Identification of a crystal with a specified surface energy among films that contain selenium

The following question is considered: which of 10 films that contain selenium has a surface energy of 0.548 J/m², within 0.010 J/m²? The surface energy is obtained with PET-MAD-S 1.6 in UPET 0.3.1, one candidate after another. For each candidate, the mean nearest-neighbour distance has already been calculated. The values are given below.

```
candidate         crystal structure    film  mean nearest-neighbour distance (Å)
Pb4SeS3(11-20)                 R-3m   8.4 Å                               2.7500
SiSe2(110)                    I-42d   6.3 Å                               2.1847
Cd3Te2Se(010)                  Imm2  20.6 Å                               2.7116
Pb6TeSe2S3(100)                C2/m  12.8 Å                               2.8274
SnPb2Se2S(11-20)               P3m1   6.5 Å                               2.6865
Cd2SeS(110)                  P4/mmm  11.1 Å                               2.7115
LuYSe2F2(11-20)                R-3m   4.0 Å                               2.4181
Sn2PbSe3(11-20)               P-3m1   4.2 Å                               2.7561
CdPbSeS(11-20)                 P3m1   4.1 Å                               2.6856
ZnCdHgSe3(11-20)               P3m1   6.3 Å                               2.5154
```

The choice is guided by a trend seen in earlier results for films that contain selenium: among them, a larger mean nearest-neighbour distance mostly goes with a lower surface energy.

As the first candidate, CdPbSeS(11-20) is taken. Its surface energy comes out as 0.310 J/m².

This result is too low, so a crystal with a smaller mean nearest-neighbour distance is taken next: SiSe2(110), with a mean nearest-neighbour distance of 2.1847 Å. It gives 0.544 J/m².

The target of 0.548 J/m² is met within the tolerance, and the search among the crystals ends here.